## Matching of a target band gap within a set of crystals that contain nitrogen

Calculations with PBE0@PBE in GPAW 26.7.0 are used to find, among 14 crystals that contain nitrogen, a crystal whose band gap equals 4.101 eV to within 0.100 eV. Only one candidate is calculated at a time. Structural relaxation was carried out with PBEsol before the calculations reported here. For all candidates, the mean atomic mass is available beforehand. The values are listed below.

```
candidate	structure	mean atomic mass (u)
LaAlInN3	P3m1	53.79
NbNO	I4_1md	40.97
YAlInN3	P3m1	45.45
AlGa2N3	Imm2	34.74
GaAlN2	Pmc2_1	31.18
AlN	wurtzite	20.49
AlB3N4	P-43m	14.43
GaAlN2	I4_1/amd	31.18
InNO3	R3m	35.36
BaCSNCl	P2_1/m	46.17
Mg2SiGeN4	P2_1	25.67
Ge3N4	I-43d	39.13
HfSi5N8	I-4	30.78
HfSi4GeN8	Pm	33.97
```

Earlier results for crystals that contain nitrogen show that those with a higher mean atomic mass mostly have a smaller band gap. This was used to guide the choice of candidates.

The first candidate is AlN, for which a band gap of 6.181 eV is obtained. With the result above the target, Ge3N4 is selected next for its higher mean atomic mass of 39.13 u. This yields 4.065 eV. This is within the tolerance of the target, 4.101 eV, and this crystal is therefore identified as the one sought. The search ended after two runs.